Search for the biaxial strain in the (001) plane that yields a target mean nearest-neighbour distance in ZrTiSi2 (Pmn2_1)

The biaxial strain in the (001) plane required for the mean nearest-neighbour distance of ZrTiSi2 (Pmn2_1) to reach 2.5311 Å, within a tolerance of 0.0009 Å, is located by a series of PBEsol runs in VASP 6.6.1. Only the settings -0.5, 0, +0.5 and +1 % were accessible to the calculations.

At 0 %, a value of 2.5248 Å is obtained. The value obtained so far was too low. Since stretching a crystal usually moves its atoms apart, the search was moved to +0.5 %, where 2.5309 Å was obtained. The tolerance is therefore satisfied, and the search was completed after two runs.